Target: a minimum direct gap of 1.484 eV for SiGe5N8 (F-43m), to within 0.030 eV, by varying the biaxial strain in the (111) plane. Calculations were done with PBEsol in GPAW. All structures were relaxed with PBE before these calculations. Calculations can only be run at the following settings: 0, +1, +2 and +3 %.

A first calculation at 0 % yields 1.814 eV. Starting from an extreme setting gave a value above the target. That leaves only the settings on one side, and +2 % comes next, at 1.504 eV. That is close enough: 1.504 eV at +2 %, against a target of 1.484 eV.